**Adjusting the strain along [010] under uniaxial stress to set the volume per atom of YScAlN3 (Cm)**

We sought the strain along [010] under uniaxial stress at which YScAlN3 (Cm) had a volume per atom of 11.299 Å³, within 0.008 Å³, and answered the question with PET-OMAD-S in UPET. Only the settings 0, +1, +2 and +3 % were open to calculation.

Starting at 0 %, the calculation gave 11.250 Å³. The current result was too low. As stretching a crystal usually gives it more volume, the setting was moved to +1 %, where the value came out at 11.299 Å³. It fell within the tolerance, so the search stopped at this point.